This search goes through 15 crystals of four elements to find a Debye temperature of 257.73 K, within 10.00 K. One candidate is calculated at a time, using MACE-MPA-0 in MACE 0.3.16.

The mean atomic mass of every candidate is known beforehand:

```
candidate,mean atomic mass (u)
ScBSO2 (Cc),24.0
Mg2CdHg3O6 (C2/m),71.6
In2BAsP2 (Imm2),62.9
TiSi2GeO8 (Immm),25.4
CaMgCr4O8 (F-43m),28.6
ZrHfAl4O10 (Amm2),33.6
ScNb2InO8 (P2),39.5
MnFeNi9Pt (P4mm),69.5
Mg2InCuS4 (I-42m),44.4
FeCoNi4Pt6 (I4/mmm),126.7
Al2Ga3Sb3As2 (R3m),77.8
HfNb3Si3Ge (Pm),76.8
K2NbBiO6 (R3),47.6
In3SbAsP (Cm),95.4
ZrHf2VN4 (Cmmm),69.4
```

In crystals of four elements, as earlier results show, the Debye temperature mostly falls as the mean atomic mass rises: a higher mean atomic mass goes with a lower Debye temperature. This guides the search.

For a start, K2NbBiO6 is taken. Its Debye temperature is 312.46 K. Since the value is too high, In2BAsP2 is chosen next for its higher mean atomic mass, 62.9 u. It gives 282.24 K. A straight line through the last two results puts the target at a mean atomic mass of about 75.3 u. Of the remaining candidates, HfNb3Si3Ge comes nearest, with 76.8 u, and gives 435.03 K. For HfNb3Si3Ge the value went the wrong way, contrary to the rule of thumb. The mean atomic mass alone does not decide the outcome, and the search continues. Since the value is too high, In3SbAsP is chosen next for its higher mean atomic mass, 95.4 u. It gives 209.74 K. Since the value is too low, Al2Ga3Sb3As2 is chosen next for its lower mean atomic mass, 77.8 u. It gives 260.05 K. The result meets the target value 257.73 K. This crystal is the one sought, found after five runs.